The mean nearest-neighbour distance of crystals that contain gallium and a search for a target value

This search covers 13 crystals that contain gallium. The target mean nearest-neighbour distance is 2.0521 Å, with a tolerance of 0.0300 Å. One candidate at a time is calculated with PET-MAD-S 1.6, using UPET 0.3.1.

The table below lists the mean atomic mass of each candidate. These values are already known.

```
candidate    structure  mean atomic mass (u)
Ga3InP4           P3m1                    56
Ga3InAsN3         P3m1                    55
ScGa2BN4            Pm                    31
GaBSbAs           Pmm2                    69
Al9GaIn2N12       P31m                    30
AlGaF6          P4/mmm                    26
GaIn2AsP2           Cm                    73
Al3Ga5C6            Pm                    36
AlGaS3             R-3                    39
GaIn5As6          P3m1                    91
NaLi3Ga4S8         P-4                    36
VGaO4             Cmmm                    31
AgGaS2           I-42d                    60
```

Earlier results for crystals that contain gallium help here. In them, mean atomic mass and mean nearest-neighbour distance mostly increase together. The choice of candidate follows from this. The first candidate is ScGa2BN4. Its mean nearest-neighbour distance comes out at 1.7826 Å. The result is too low. The search moves to a higher mean atomic mass. The next candidate is Ga3InAsN3, at 55 u. It yields 2.0398 Å. This crystal meets the target within the tolerance. No further candidates are needed.